To find the biaxial strain in the (0001) plane at which the density of CdZnS2 (R3m) comes to 4.473 g/cm³ (within 0.009 g/cm³), I ran PBE calculations in VASP. As for the grid, it covers -3, -2, -1 and 0 % and nothing in between, since no other settings could be run.

A first run at 0 % yields 4.356 g/cm³.

The value so far is too low. Since stretching a crystal usually lowers its density, the next setting to try is -2 %, which gave 4.473 g/cm³.

Close enough: the result is within tolerance, and two runs were needed in total.